The biaxial strain in the (0001) plane is sought at which LaGa2 (P6/mmm) has a mean nearest-neighbour distance of 2.788 Å, with a tolerance of 0.002 Å. Calculations with r2SCAN in GPAW decide the question. Runs can be performed at -0.75, 0, +0.75 and +1.5 %, and at no other setting.

Run 1: at −0.75 %, result 2.758 Å. The current result is too low, and stretching a crystal usually moves its atoms apart. The search therefore moves to 0 %. Result: 2.773 Å.

A straight line through the two most recent runs puts the target at roughly +0.75 %. The next run uses +0.75 %, the closest possible setting, and yields 2.788 Å. The result lies within the tolerance, so the search ends here.